# Search over the biaxial strain in the (0001) plane for a specified mean nearest-neighbour distance in TiSi2C3 (P3m1)

Target: a mean nearest-neighbour distance of 1.9062 Å for TiSi2C3 (P3m1), within 0.0010 Å. The setting varied is biaxial strain in the (0001) plane, and each run is carried out with PBEsol in GPAW 26.7.0. The workflow supports runs at the following settings only: -2.25, -1.5, -0.75 and 0 %.

The first run, at 0 %, gives 1.9129 Å. Because stretching a crystal usually moves its atoms apart and the current value is too high, the workflow selects -1.5 % as the next setting. It returns 1.8992 Å. Drawing a straight line through the two most recent points suggests about -0.73 %. The closest setting that can be used is -0.75 %, yielding 1.9066 Å. As this falls within the tolerance, the search is complete after three runs.